### The maximum atomic spin moment of crystals of space group R-3m that contain palladium and how to select by it

Which of 10 crystals of space group R-3m that contain palladium has a maximum atomic spin moment of 1.91 μB, to within 0.10 μB? We calculate the maximum atomic spin moment for one candidate at a time, using PBEsol in Quantum ESPRESSO.

From earlier calculations we have the volume per atom for each candidate. These values are shown below.

<table>
<tr><th>candidate</th><th>volume per atom (Å³)</th></tr>
<tr><td>Co3CuPd4O8</td><td>10.3</td></tr>
<tr><td>Fe2CoPd</td><td>12.2</td></tr>
<tr><td>Li3PdRu3O8</td><td>10.0</td></tr>
<tr><td>FePd</td><td>13.3</td></tr>
<tr><td>Zr2FePd3</td><td>16.3</td></tr>
<tr><td>Ni3Pd</td><td>11.7</td></tr>
<tr><td>MnFeCo3Pd3</td><td>12.6</td></tr>
<tr><td>Li2MgMnPd4</td><td>13.9</td></tr>
<tr><td>FePd3</td><td>14.0</td></tr>
<tr><td>Co2Ni2Pd</td><td>11.4</td></tr>
</table>

For crystals of space group R-3m that contain palladium, earlier results indicate that volume per atom and maximum atomic spin moment mostly rise together: those with a larger volume per atom tend to have a larger maximum atomic spin moment. We let this steer the search.

Beginning with Li3PdRu3O8, we find 0.70 μB.

That falls short, so we pick a candidate with a larger volume per atom, namely Fe2CoPd (12.2 Å³), which yields 2.72 μB.

If the last two results are joined by a straight line, the target falls at a volume per atom of about 11.3 Å³. The remaining candidate closest to this is Co2Ni2Pd, with 11.4 Å³, and we find 1.86 μB.

This is the crystal we were looking for, and it took three runs to find it.